**Biaxial strain in the (001) plane as a control on the strain normal to the plane of Si2GeO6 (C2)**

We ask at which biaxial strain in the (001) plane the strain normal to the plane of Si2GeO6 (C2) reaches −0.854 %, within 0.080 %, and answer with PBEsol calculations in VASP 6.6.1. We treat the settings as a discrete list: -2.4, -1.2, +1.2 and +2.4 %. A run at any value outside this list is not possible.

Our first setting is −2.4 %. It gives 0.855 %. The value so far is too high. Since a crystal that is stretched in a plane usually gets thinner across it, we move to −1.2 %, which gives 0.416 %. A linear estimate from the last two runs points to about +2.3 %. We run at +2.4 %, the closest setting we have, and get −0.811 %. This is within the tolerance, so the search stops here.